**Memo: effective electron mass requirement and candidate selection among crystals of space group I-4m2**

To find which of 11 crystals of space group I-4m2 reaches an effective electron mass of 0.34 mₑ (within 0.01 mₑ), candidates were run one by one with PBEsol in Quantum ESPRESSO 7.5.

Known values of the minimum direct gap, from earlier calculations, are as follows.

| candidate | minimum direct gap (eV) |
|---|---|
| Ga3SbP2 | 0.451 |
| MgZn2Se3 | 1.584 |
| MgZn2S3 | 2.400 |
| Be4CdSe3S2 | 2.036 |
| MgZn2O3 | 1.405 |
| Zn2Cd3TeS4 | 0.514 |
| YSc2InN4 | 0.687 |
| KScAg4O4 | 1.123 |
| Ga2In3P5 | 0.841 |
| Ti2SiGeO8 | 2.825 |
| ZrSi2SnO8 | 2.811 |

Within crystals of space group I-4m2, the minimum direct gap and the effective electron mass have tended to rise together: those with a larger minimum direct gap mostly have a larger effective electron mass. This informs the choice.

1. Ga3SbP2 was calculated first and gives 0.08 mₑ.
2. That is too low, so a crystal with a larger minimum direct gap is next: YSc2InN4, with a minimum direct gap of 0.687 eV. It gives 0.28 mₑ.
3. Linear estimate from the last two results: a minimum direct gap of about 0.758 eV. The closest candidate left is Ga2In3P5, at 0.841 eV, which yields 0.07 mₑ.
4. The result for Ga2In3P5 moved away from the target, against the rule of thumb, so minimum direct gap is not all that counts. The search continues. Next, MgZn2O3, picked for its larger minimum direct gap of 1.405 eV because the last value was too low. It returns 0.22 mₑ.
5. The next choice follows a straight line through the last two results, which reaches the target at a minimum direct gap near 1.856 eV. Nearest remaining is Be4CdSe3S2 (2.036 eV), with 0.34 mₑ.

This is the crystal the search was looking for, so it ends here.